VSn3Se2S6 (P2/m): determination of the biaxial strain in the (001) plane that yields a target in-plane stress

The target is an in-plane stress of -2.2 GPa for VSn3Se2S6 (P2/m), with an accepted deviation of 0.2 GPa. The required biaxial strain in the (001) plane is found from a series of PBE+D3(BJ) calculations in VASP 6.6.1. Runs are possible at the following settings only: -1.6, -0.8, +0.8 and +1.6 %.

The first run is made at +0.8 % and gives 1.0 GPa.

The next setting is -1.6 %, since the value so far is too high and more stretching needs more tensile stress. The run with -1.6 % returns -2.2 GPa.

The search is complete after two runs: the setting -1.6 % gives -2.2 GPa, which meets the target of -2.2 GPa.